Goal: find the biaxial strain in the (001) plane at which the density of states near the Fermi level of Ba2RuPbO6 (P4/mmm) reaches 0.177 states/eV per atom, within 0.004 states/eV per atom. Calculations with PBEsol in VASP 6.6.1. Runs are possible only at -2.4, 0, +1.2 and +2.4 %.

Starting at 0 %: 0.211 states/eV per atom. The value is above target. To find the direction, a second run at +2.4 % gives 0.168 states/eV per atom. Target bracketed by 0 % and +2.4 %. At +1.2 %, in between, the result is 0.177 states/eV per atom. This result is close enough to 0.177 states/eV per atom, and the search ends.